# Matching a wanted lattice parameter a across crystals with the rock-salt structure

Among 12 crystals with the rock-salt structure, the aim is to find a crystal with a lattice parameter a of 4.769 Å, within 0.090 Å. Each candidate is calculated in turn, using rSCAN in GPAW 26.7.0. The table below gives the mean atomic mass of each candidate, which is available before the search begins.

```
candidate  mean atomic mass (u)
InC                          63
LaP                          85
InP                          73
CsF                          76
YAs                          82
CdS                          72
LiF                          13
YSe                          84
TaN                          97
InN                          64
RbI                         106
TlBr                        142
```

In earlier results for crystals with the rock-salt structure, crystals whose mean atomic mass is higher mostly have a lattice parameter a that is larger, which serves as a guide for the selection.

Starting the search, YSe is calculated first and gives 5.752 Å. This is too high, so the next candidate should have a lower mean atomic mass. The choice is InC, whose mean atomic mass is 63 u, and it gives 4.778 Å. With this value the crystal meets the requirement, and no further candidates need to be calculated.